Picking a crystal by its minimum direct gap from films that contain chlorine

Among 9 films that contain chlorine, we want one whose minimum direct gap comes to 4.963 eV, within 0.080 eV. The calculations use PBEsol in GPAW 26.7.0, one candidate at a time.

Here is the mean nearest-neighbour distance for each candidate, as found in earlier calculations:

```
candidate      crystal structure                              film  mean nearest-neighbour distance (Å)
BaClF(100)                P4/nmm                             6.5 Å                                2.718
K4NaCl5(001)                I4/m                             9.2 Å                                2.956
PbClF(100)                P4/nmm                             6.1 Å                                2.573
Si3Cl(111)                     –  9 Å, H-capped, Cl at the surface                                2.212
LiAgCl2(110)              P4/mmm                            13.3 Å                                2.598
NaAsClF5(001)                  –            8 Å, Cl at the surface                                1.887
CsCl(110)              CsCl type                            23.0 Å                                3.499
Na2BrCl(110)              P4/mmm                            11.5 Å                                2.830
KNaCl2(001)                    –           12 Å, Na at the surface                                2.883
```

Earlier results tell us something useful about films that contain chlorine: when the mean nearest-neighbour distance is larger, the minimum direct gap is mostly larger as well. This guides which candidate we pick. We begin with BaClF(100), and the result is 4.700 eV. Too low. So we look for a larger mean nearest-neighbour distance and choose Na2BrCl(110), at 2.830 Å. Its result is 4.606 eV. Na2BrCl(110) moved us away from the target, which the rule of thumb did not predict. This shows that the mean nearest-neighbour distance is only part of the story. We continue the search. We are below the target, which points to a larger mean nearest-neighbour distance. The next candidate is K4NaCl5(001), with a mean nearest-neighbour distance of 2.956 Å, and it gives 4.976 eV. That is the crystal we wanted. The search ends here.